We calculate the ionisation energy of 13 films with (0001) faces one by one with PBE+D3(BJ) in GPAW until one reaches 7.1 eV within 0.1 eV. Before these calculations, PBEsol relaxes all crystal structures.

The following table collects the band gap of the candidates from earlier calculations.

| candidate | crystal structure | film | band gap (eV) |
|---|---|---|---|
| SiO2(0001) | P3_221 | 5.4 Å | 3.74 |
| Si15Sb2N18(0001) | – | 7 Å, Sb at the surface | 1.53 |
| Si2SeO3(0001) | – | 7 Å, Se at the surface | 2.40 |
| C5S2O8(0001) | – | 8 Å, S at the surface | 2.52 |
| Se2C5O8(0001) | – | 8 Å, Se at the surface | 1.51 |
| Si15P2N18(0001) | – | 7 Å, P at the surface | 1.51 |
| Si2SO3(0001) | – | 7 Å, S at the surface | 2.93 |
| GeO2(0001) | P3_121 | 9.5 Å | 3.75 |
| Si15As2N18(0001) | – | 7 Å, As at the surface | 1.18 |
| Te(0001) | P3_221 | 11.9 Å | 0.19 |
| Al2O3(0001) | R-3c | 10.8 Å | 4.85 |
| CO2(0001) | – | 8 Å, O at the surface | 5.35 |
| Si3N4(0001) | P6_3/m | 4.4 Å | 1.26 |

The choice follows a trend from earlier results for films with (0001) faces: where the band gap is larger, the ionisation energy is mostly higher. For CO2(0001), the first candidate, we get 8.8 eV. Too high. We therefore turn to Si2SO3(0001), whose band gap is smaller at 2.93 eV, and obtain 7.1 eV. With this result the crystal matches 7.1 eV, and the search stops after two runs.